Among 11 bismuth-doped crystals, one is sought whose substitution energy equals 1.062 eV within 0.100 eV. The candidates are calculated one after the other with PET-OMat-S in UPET.

The values of change in volume per atom from earlier calculations are collected in the following table.

| candidate | crystal structure | defect | change in volume (%) |
|---|---|---|---|
| Si3GeO8 | P2/m | Bi-doped, cell of 48 atoms | 4.5 |
| PbF2 | Pnma | Bi-doped, cell of 24 atoms | −1.5 |
| PbSe2 | I4/mcm | Bi-doped, cell of 24 atoms | 1.8 |
| HgTe | zinc blende | Bi-doped, cell of 32 atoms | 1.7 |
| SnSiO4 | P-42_1m | Bi-doped, cell of 24 atoms | 3.6 |
| Si2Ge3SnN8 | Pm | Bi-doped, cell of 28 atoms | 3.6 |
| GeSnO4 | Cmmm | Bi-doped, cell of 24 atoms | 6.9 |
| MgHfIn2O6 | P-3m1 | Bi-doped, cell of 40 atoms | 2.5 |
| Mg4SiGe | P4/mmm | Bi-doped, cell of 24 atoms | 3.3 |
| ScTe | NiAs type | Bi-doped, cell of 36 atoms | 2.0 |
| PtN2 | Pa-3 | Bi-doped, cell of 24 atoms | 5.5 |

Among bismuth-doped crystals, a larger change in volume per atom has in earlier results mostly gone with a higher substitution energy, and the search is guided accordingly.

1. The first crystal calculated is Bi-doped PtN2, with a result of 2.867 eV.
2. To lower the result, the search moves to a smaller change in volume per atom: Bi-doped SnSiO4, with 3.6 %, gives 3.174 eV.
3. The rule of thumb fails for Bi-doped SnSiO4, whose result moved away from the target. The change in volume per atom is thus not decisive on its own, and further candidates are calculated. As the value exceeds the target, the next candidate should have a smaller change in volume per atom. This is Bi-doped HgTe, at 1.7 %, which gives 0.458 eV.
4. The last two results suggest, by a linear estimate, a change in volume per atom of about 2.1 %. Bi-doped ScTe is closest among those left, at 2.0 %. It yields 3.407 eV.
5. Since the value is too high, a candidate with a smaller change in volume per atom is chosen, namely Bi-doped PbSe2 (1.8 %). The calculation gives 0.999 eV.

This lies within the tolerance, and the crystal is accordingly the one sought.